## Search for the share of Ba replaced by Sr that gives BaPb (Cmcm) a target volume per atom

The question is at which share of Ba replaced by Sr the volume per atom of BaPb (Cmcm) reaches 40.61 Å³, within 0.30 Å³. Calculations with PBE in CP2K 2026.2 answer it. Calculations can be performed at 0, 25, 50, 75 and 100 % and at no other setting.

A first run at 75 % gives 39.35 Å³. The result lies below the target. The direction of change is not yet known. A second run follows at 50 %. It gives 40.66 Å³. This matches the target of 40.61 Å³ closely enough. The search ends.